This section looks for one among 11 films with (100) faces with a work function of 4.9 eV, within 0.1 eV. Candidates are calculated one at a time with vdW-DF-C09 in SIESTA 5.4.2. Earlier calculations give the mean nearest-neighbour distance for every candidate. They are listed below.

| candidate | crystal structure | film | mean nearest-neighbour distance (Å) |
|---|---|---|---|
| La3ZnAl2Ga3(100) | – | 13 Å, Zn at the surface | 2.83 |
| BaNi2P2(100) | I4/mmm | 4.0 Å | 2.34 |
| V5S2O8(100) | – | 11 Å, S at the surface | 1.90 |
| La3Al2Ga3In(100) | – | 13 Å, In at the surface | 2.86 |
| LaAlGa(100) | – | 13 Å, Al at the surface | 2.84 |
| GaSb(100) | – | 14 Å, Sb at the surface | 2.83 |
| RuO2(100) | rutile | 4.5 Å | 1.90 |
| Ni2Pt(100) | Immm | 6.7 Å | 2.47 |
| La3Al2Ga3Sn(100) | – | 13 Å, Sn at the surface | 2.86 |
| Ni2Cu5(100) | C2/m | 8.2 Å | 2.45 |
| V5Se2O8(100) | – | 11 Å, Se at the surface | 1.92 |

Earlier results for films with (100) faces show that those with a larger mean nearest-neighbour distance mostly have a smaller work function. This guides the choice.

First, RuO2(100) is calculated. The result is 5.5 eV.

Since this is too high, BaNi2P2(100) is chosen next. Its mean nearest-neighbour distance, 2.34 Å, is larger. It gives 4.4 eV.

Since this is too low, V5Se2O8(100) is chosen next. Its mean nearest-neighbour distance, 1.92 Å, is smaller. It gives 5.2 eV.

The wanted mean nearest-neighbour distance lies between 1.92 Å and 2.34 Å, judging by the results and the rule that guided the search. No untried candidate falls in this range. The search therefore ends here, after three runs. The closest value was 5.2 eV, for V5Se2O8(100).